Which biaxial strain in the (001) plane brings NaLi2CuO2 (I4mm) to the wanted band gap?

We calculate the band gap of NaLi2CuO2 (I4mm) with PBEsol in Quantum ESPRESSO at several values of the biaxial strain in the (001) plane, and stop when it reaches 2.302 eV within 0.010 eV. We restrict the search to -3, -1.5, 0, +1.5 and +3 %, since the setup allows runs at these settings only.

At 0 %, the first calculation yields 2.437 eV. We are above the target, but one result cannot show the direction. A second run at +1.5 % gives 2.362 eV. A straight line through the last two runs reaches the target at about +2.7 %. The nearest available setting is +3 %, and it gives 2.299 eV. This is within the tolerance, so the search ends.

The next table summarizes all runs described above, in the order in which we carried them out.

| strain (%) | band gap (eV) |
|---|---|
| 0 | 2.437 |
| 1.5 | 2.362 |
| 3 | 2.299 |